Screening crystals of three elements by shear modulus

We want a crystal among 10 crystals of three elements whose shear modulus is 254 GPa to within 6 GPa. Each candidate is calculated separately with HSE06 in the unnamed plane-wave code. The volume per atom of every candidate is known from earlier calculations and listed below.

```
candidate          volume per atom (Å³)
GaNi5P (P4/mmm)                   11.23
NbVN2 (P3m1)                      11.56
TaV3C4 (Pm-3m)                     9.39
MgCdSe2 (P-4m2)                   27.64
AlRu3W2 (P4/mmm)                  14.08
ZrZnN2 (P3m1)                     12.25
Ta3NbB4 (Pm-3m)                   12.01
VSnO4 (Cmmm)                      10.81
LuTaN2 (P6_3/mmc)                 11.53
HfV3Co4 (Im-3m)                   13.43
```

Among crystals of three elements, a larger volume per atom has mostly gone with a lower shear modulus in earlier results, and the search uses this.

For HfV3Co4, the first candidate, the calculated shear modulus is 99 GPa.

The last result is below the target, so VSnO4 follows, whose volume per atom of 10.81 Å³ is smaller. It yields 123 GPa.

The value is too low. Moving to a smaller volume per atom, we take TaV3C4, whose volume per atom is 9.39 Å³, and obtain 254 GPa.

This crystal is the one that was looked for, so the search ends after three runs.